**Finding the strain along [100] under uniaxial stress that gives ZrHfSi2O8 (I-4m2) a chosen uniaxial stress**

For ZrHfSi2O8 (I-4m2), the question is at which strain along [100] under uniaxial stress the uniaxial stress reaches -4.093 GPa, within 0.800 GPa. Calculations with PBE in VASP answer it one run at a time. The calculations can only be carried out at a fixed set of settings, namely -2.4, -1.2, +1.2 and +2.4 %.

Starting at -2.4 %, the calculation returns -9.006 GPa. The value so far is too low. Since more stretching needs more tensile stress, the next setting to try is +1.2 %, on the side this points to. It gives 3.888 GPa. A straight line through the last two runs reaches the target at about -1.0 %. The nearest available setting is -1.2 %, which gives -4.340 GPa. This result is within the tolerance, which brings the search to an end.

The following table gathers the runs from the account above, from first to last.

| strain (%) | uniaxial stress (GPa) |
|---|---|
| -2.4 | -9.006 |
| 1.2 | 3.888 |
| -1.2 | -4.340 |